Finding the share of Ge replaced by Sn at which SiGe3 (R3m) attains a target density

I searched for the share of Ge replaced by Sn at which the calculated density of SiGe3 (R3m) equals 4.859 g/cm³ within 0.020 g/cm³. All runs used PBE in the unnamed code. I could run the calculations only at the following settings: 0, 33.3, 66.7, 83.3 and 100 %.

The first run, at 83.3 %, gave 4.909 g/cm³. The value was too high. Since one run alone does not indicate the direction, a second run followed at 33.3 %, giving 4.700 g/cm³.

A linear estimate from the last two results puts the target near 71 %. I used the closest available setting, 66.7 %, which gave 4.849 g/cm³. The result meets the target of 4.859 g/cm³ within the tolerance, which ended the search after three runs.